## Adjustment of biaxial strain in the (001) plane to meet a band gap specification for SnO2 (rutile)

Question: at which biaxial strain in the (001) plane does the band gap of SnO2 (rutile) reach 1.58 eV, within 0.01 eV? Calculations with LAK in VASP 6.6.1 are used to answer it. Prior to the calculations, each structure was relaxed with PBE. Runs are available only at 0, +0.5, +1 and +1.5 %.

First, at 0 %: 1.68 eV. Too high at the extreme setting means every candidate left lies on one side of it. The next run uses +0.5 % and returns 1.63 eV. On a linear estimate the target lies at about +1.00 %. Running at the nearest available setting, +1 %, yields 1.58 eV. This lies within tolerance of the target of 1.58 eV, and the search ends after three runs.